The aim is the biaxial strain in the (0001) plane that brings the Fermi velocity of Zr (hcp) to 3.343 ×10⁵ m/s, within 0.008 ×10⁵ m/s. Calculations with PBEsol in VASP 6.6.1 answer this. Computations were restricted to -3.6, -2.4, -1.2 and 0 %.

We start at −1.2 %, which gives 3.402 ×10⁵ m/s. Too high, but with one run the direction is unknown. A second run at −2.4 % gives 3.469 ×10⁵ m/s. A linear estimate from the last two runs puts the target at about −0.1 %. The nearest setting available is 0 %, which gives 3.340 ×10⁵ m/s. The result matches the target of 3.343 ×10⁵ m/s within tolerance, and no further runs are needed.